Calculations with PBEsol, carried out in VASP 6.6.1 for one candidate after another, are used to find which of 11 crystals of space group R-3m has a longitudinal speed of sound of 11.6 km/s within 0.3 km/s. As a starting point, the mean nearest-neighbour distance of each candidate is taken from earlier calculations and shown in the table.

| candidate | mean nearest-neighbour distance (Å) |
|---|---|
| Li6BiSb | 2.819 |
| Y2C | 2.452 |
| GaAlAs2 | 2.634 |
| MgZrN2 | 2.229 |
| Nb2AlN | 2.346 |
| CsYSe2 | 3.035 |
| Y2ScGaN4 | 2.277 |
| MgAl3Si8 | 2.501 |
| Sc2TiB6 | 1.994 |
| YAlN2 | 2.201 |
| ScTi2B6 | 1.969 |

Previous results for crystals of space group R-3m indicate that a larger mean nearest-neighbour distance mostly comes with a lower longitudinal speed of sound. Candidates are chosen with this in mind. A first calculation, for CsYSe2, yields a longitudinal speed of sound of 3.7 km/s. With the last value too low, YAlN2 is taken next, as its mean nearest-neighbour distance (2.201 Å) is smaller. The calculation yields 7.9 km/s. The result lies below the target. The next candidate therefore has a smaller mean nearest-neighbour distance, namely ScTi2B6 at 1.969 Å, and gives 11.6 km/s. That matches the target of 11.6 km/s within the tolerance, so this is the crystal that was looked for.